We search for the pressure that gives Ta2Mo2O11 (R-3m) a band gap of 3.186 eV within 0.007 eV. The band gap is calculated with r2SCAN+D3(BJ)-ATM in the unnamed plane-wave code. Only the settings 0, 2, 4 and 8 GPa are available for calculation.

A first calculation at 8 GPa gives 3.254 eV. At the starting setting, which lies at one end of the range, the value came out too high. All remaining candidates lie on one side of this setting. Of these, 4 GPa was run next. Its result is 3.190 eV. The target is met within the tolerance. The search ends with this run.